**ZrHf (WC type): lattice parameter a against pressure**

We look for the pressure at which ZrHf (WC type) has a lattice parameter a of 3.1504 Å. A deviation of up to 0.0030 Å is accepted. Each run is a PET-OMAD-S calculation with UPET. Runs can be done at 0, 1.5, 3, 4.5 and 6 GPa and nowhere else. Any answer has to come from one of these settings.

At 0 GPa, the first calculation gives 3.1787 Å. The search stands at a value that is too high. It is known that pressure usually shortens the lattice parameters. Following that, the next setting is 3 GPa. It gives 3.1430 Å. The runs at 0 GPa and 3 GPa lie on either side of the target. A run at 1.5 GPa, between them, gives 3.1604 Å. The target of 3.1504 Å lies between the results for 1.5 GPa and 3 GPa. These two settings are neighbours. Neither result falls within the tolerance. The nearest is 3 GPa, at 3.1430 Å. A linear estimate puts the matching setting at about 2.4 GPa.